Finding the thickness of a film with (11-20) faces that gives Mg2PBr (R3m) a chosen ionisation energy

For Mg2PBr (R3m), the question is at which thickness of a film with (11-20) faces the ionisation energy reaches 5.32 eV, within 0.01 eV. Calculations with PBE in VASP answer it one run at a time. It helps to keep in mind that the calculations cover just 4.2, 8.5, 12.7 and 16.9 Å, and nothing beyond these settings.

At 16.9 Å, the starting point, the result is 5.03 eV. The first run already used a setting at one end of the available range, and its result came out too low. That leaves only settings on one side to try, so the next run uses 8.5 Å. It gives 5.22 eV. That was a move in the right direction, though it fell short. Going further, to 4.2 Å, gives 5.32 eV. That result lies within the tolerance, and the search ends here, after three runs.